Looking among crystals with the cubic perovskite structure for a set longitudinal speed of sound

A longitudinal speed of sound of 3.378 km/s, to within 0.100 km/s, is wanted from among 11 crystals with the cubic perovskite structure. The longitudinal speed of sound is worked out in CP2K with LDA, one crystal at a time. The table lists the mean nearest-neighbour distance for each candidate, taken from earlier calculations.

| candidate | mean nearest-neighbour distance (Å) |
|---|---|
| AlInO3 | 1.97 |
| YTiO3 | 2.06 |
| AlGaO3 | 1.95 |
| PbTiO3 | 2.10 |
| LaAlO3 | 2.03 |
| CsBiO3 | 2.35 |
| RbAsO3 | 2.09 |
| TlBiO3 | 2.29 |
| RbCdBr3 | 2.92 |
| RbBiO3 | 2.30 |
| YAlO3 | 1.97 |

For crystals with the cubic perovskite structure, earlier results link a larger mean nearest-neighbour distance with a lower longitudinal speed of sound in most cases. That trend steers the choice of candidate.

Starting with LaAlO3, the result is 7.890 km/s. Above the target, so the search moves to a larger mean nearest-neighbour distance. CsBiO3, with 2.35 Å, gives 4.776 km/s. That is too high, so next comes a crystal with a larger mean nearest-neighbour distance: RbCdBr3, at 2.92 Å. It gives 3.357 km/s. This is the crystal in question, and the search ends.